Our goal is a crystal with an effective hole mass of 0.92 mₑ, within 0.04 mₑ, among 12 crystals that contain selenium. With LDA in VASP 6.6.1, we calculate one candidate at a time until we find one. The crystal structures used here had been relaxed beforehand with r2SCAN+D3(BJ).

Earlier calculations already give the band gap for each candidate, as listed in the following table.

```
candidate            band gap (eV)
Ga8Te3Se3S2 (Pm)             0.517
ZrHf3Se3S5 (Pm)              0.464
Se2C (Pnma)                  1.932
Bi4Te2Se3S (Pm)              0.705
AgBiP2Se6 (R-3)              1.174
W2Mo2Se7S (Pm)               0.820
W2MoTe3Se3 (Cm)              0.793
In3TeSeS (Cm)                0.364
Al5Ga3Te3Se3S2 (Pm)          0.876
Al8Te3Se3S2 (Pm)             0.866
GaIn2Se3 (P1)                0.343
W4Se3S5 (Pm)                 0.890
```

Earlier results for crystals that contain selenium show that those with a larger band gap mostly have a larger effective hole mass, and we use this to guide the choice of candidates. The calculation for Se2C, our first candidate, yields 1.10 mₑ. Too high. A crystal with a smaller band gap should bring us closer, so we try AgBiP2Se6 with 1.174 eV, which gives 1.66 mₑ. The result for AgBiP2Se6 moved away from the target, against the rule of thumb, so the band gap is not all that counts. We continue the search. Since we are above the target, the next candidate should have a smaller band gap. We choose Ga8Te3Se3S2, whose band gap is 0.517 eV, and get 0.25 mₑ. A straight line through the last two results puts the target at a band gap of about 0.829 eV. Nearest remaining: W2Mo2Se7S (0.820 eV), which gives 0.91 mₑ. This crystal is therefore the one we were looking for, and the search ends here.